# Adjustment of share of Mg replaced by Ba to a target shear modulus in MgO (rock salt)

The question is at which share of Mg replaced by Ba the shear modulus of MgO (rock salt) reaches 65 GPa, within 4 GPa. It is answered by calculations with PBEsol in VASP. At settings other than 0, 25, 50, 75 and 100 %, no runs could be done.

The search begins at 75 %, where the result is 42 GPa. As the value is too low and its dependence on the setting is not yet known, a second calculation is performed at 25 %. It yields 62 GPa. The deviation from the target is now within the tolerance, and the search is concluded.